## Step by step: matching a target maximum zone-centre phonon frequency without LO shift among crystals that contain oxygen

We have 12 crystals that contain oxygen, and we want to find one with a maximum zone-centre phonon frequency without LO shift of 1234 cm⁻¹, within 20 cm⁻¹. The maximum zone-centre phonon frequency without LO shift is calculated with MACE-MPA-0+D3(BJ) in MACE 0.3.16, one candidate at a time.

The following table gives one value per candidate: its mean nearest-neighbour distance, as found in earlier calculations.

```
candidate           mean nearest-neighbour distance (Å)
KLaHf2O6 (Pmm2)                                   2.186
LaLuO3 (P-3m1)                                    2.314
Y2TiGeO6 (R32)                                    2.006
BaBrClO6 (Cc)                                     1.725
Ca2InSbO6 (P4/mmm)                                2.132
Sr2TaBiO6 (C2/m)                                  2.136
YSc3B4O12 (R32)                                   1.534
YNbO4 (P-4m2)                                     2.145
LaAl2BiO6 (P-3m1)                                 1.965
GeSnO4 (P-42_1m)                                  1.936
SnSiO4 (Ima2)                                     1.731
LaSc2BiO6 (R3)                                    2.143
```

When we choose among the candidates, a pattern from earlier results helps. In crystals that contain oxygen, those with a larger mean nearest-neighbour distance mostly have a lower maximum zone-centre phonon frequency without LO shift.

We start with LaAl2BiO6, whose maximum zone-centre phonon frequency without LO shift comes out as 821 cm⁻¹. Too low, so next comes YSc3B4O12 with a smaller mean nearest-neighbour distance of 1.534 Å, giving 1237 cm⁻¹. This lies close enough to 1234 cm⁻¹, so the search ends with this crystal after two runs.